## Crystals that contain hydrogen: matching a target Young's modulus

Target: a Young's modulus of 72.4 GPa, within 10.0 GPa. The candidates are 11 crystals that contain hydrogen. Their Young's modulus is calculated one by one with MACE-MPA-0+D3(BJ) in MACE.

Each candidate already has a calculated volume per atom. The values are as follows.

| candidate | volume per atom (Å³) |
|---|---|
| CaLiSiHO4 (P2_1) | 10.81 |
| MgZnFeH6 (F-43m) | 6.65 |
| AlHO2 (Pmn2_1) | 7.09 |
| K4NiPtH4 (P4/mmm) | 19.61 |
| Mg3H4O5 (P-3m1) | 8.30 |
| SrCaOsH6 (F-43m) | 11.18 |
| AlHO2 (Pnnm) | 6.99 |
| Li2PdH4 (I4/mmm) | 8.96 |
| SrMgFeH6 (F-43m) | 8.92 |
| Cd3H4O5 (P-3m1) | 10.94 |
| MgZnH4O4 (P2/m) | 8.10 |

Among crystals that contain hydrogen, a larger volume per atom mostly goes with a lower Young's modulus. Earlier results show this. The choice of candidate follows from it. The first candidate is MgZnFeH6. Its Young's modulus comes out at 155.4 GPa. This lies above the target. The search moves to a larger volume per atom. The candidate is SrMgFeH6 (8.92 Å³), and it gives 74.0 GPa. The match is found. The search ends here, after two runs.